Which of 11 crystals that contain lanthanum has a formation energy of −3.1769 eV/atom, within 0.0900 eV/atom? The formation energy is calculated with RPA@r2SCAN in VASP, one candidate at a time. The crystal structures were relaxed beforehand with r2SCAN. The mean atomic mass is already known for each candidate:

| candidate | structure | mean atomic mass (u) |
|---|---|---|
| La2ScAlO6 | R-3 | 44.6 |
| LaAuO3 | cubic perovskite | 76.8 |
| LaN | P6_3/mmc | 76.5 |
| La2MgGeO6 | R-3 | 47.1 |
| La2HS2F | P-6m2 | 60.3 |
| LaO2 | I4/mmm | 57.0 |
| LaAlO3 | cubic perovskite | 42.8 |
| LaSiO | R-3m | 61.0 |
| LaAl2BiO6 | P-3m1 | 49.8 |
| LaAgO3 | cubic perovskite | 59.0 |
| LaN2 | I4/mmm | 55.6 |

Earlier results for crystals that contain lanthanum show that those with a higher mean atomic mass mostly have a higher formation energy. This trend guides the choice of candidates, and it applies only to crystals that contain lanthanum. Starting with LaN2, the calculated formation energy is −0.6764 eV/atom. Above target, so a lower mean atomic mass is needed. La2ScAlO6, at 44.6 u, gives −3.7056 eV/atom. The last two results, joined by a straight line, point to a mean atomic mass of about 46.5 u. Of the remaining crystals, La2MgGeO6 (47.1 u) is nearest, with −3.1279 eV/atom. This crystal is the one sought, and the search ends after three runs.